# Search over strain along a shortest lattice vector under uniaxial stress for a target band gap in PdPtSe2S2 (single layer)

Calculations with HSE06@PBE in GPAW 26.7.0 serve to locate the strain along a shortest lattice vector under uniaxial stress at which PdPtSe2S2 (single layer) reaches a band gap of 2.10 eV, within 0.01 eV. Structures used here come from an earlier relaxation with PBE. The available settings were limited to 0, +0.5, +1 and +1.5 %.

A first run is made at 0 % and gives 2.17 eV. With the first setting already at the limit of the range and its result too high, every remaining candidate lies on one side. Next in line is +0.5 %, with a result of 2.13 eV. From a linear estimate through the last two runs, the target lies near +0.87 %, so the next run is at +1 %, the closest setting available. It gives 2.10 eV. With this value inside the tolerance, the search stops after three runs.